I looked for the pressure at which the lattice parameter a of NiIrRu2Si8 (R3m) comes to 3.8293 Å, within 0.0070 Å, using PET-OMAD-S in UPET 0.3.1. Settings other than 0, 5, 10, 15 and 20 GPa cannot be run.

The first setting is 20 GPa. The result is 3.6951 Å. The value so far is too low. Since pressure usually shortens the lattice parameters, the next run was 10 GPa, which gave 3.7545 Å. The linear estimate from the last two runs is about -2.6 GPa. The closest setting available is 0 GPa, giving 3.8262 Å. The result is within the tolerance. The search is finished after three runs.

Here are the runs, in the order in which they were made:

```
pressure (GPa),a (Å)
20,3.6951
10,3.7545
0,3.8262
```